# Screening crystals that contain cadmium for a wanted band gap

We are looking for a crystal among 10 crystals that contain cadmium with a band gap of 2.27 eV, give or take 0.07 eV. Each candidate is calculated in turn with HSE06@PBE in GPAW 26.7.0. We relaxed the structures with PBEsol first and then ran the calculations on them. For each candidate the mean atomic mass is already available:

| candidate | structure | mean atomic mass (u) |
|---|---|---|
| Cd3Te2S | Imm2 | 104.08 |
| Al2CdTe2Se2 | C2 | 82.79 |
| Cd2SiO4 | Pbam | 45.27 |
| ZnCdHg10Te12 | P1 | 154.79 |
| MgCd3Se2S2 | Amm2 | 72.95 |
| CdPb5Te6 | C2/m | 159.50 |
| Zn3Cd2HgS6 | P3m1 | 67.83 |
| CdAgPO4 | Cmcm | 45.04 |
| MgZn2CdO4 | Amm2 | 41.43 |
| ZnCdSnTe3 | P3m1 | 113.22 |

Earlier results for crystals that contain cadmium show that those with a higher mean atomic mass mostly have a smaller band gap. We use that to pick the next candidate.

1. First up is ZnCdSnTe3, with a band gap of 0.92 eV.
2. That is too low, so we pick a crystal with a lower mean atomic mass next: MgZn2CdO4, whose mean atomic mass is 41.43 u. It gives 2.29 eV.

This crystal meets the target of 2.27 eV within the tolerance, and the search ends.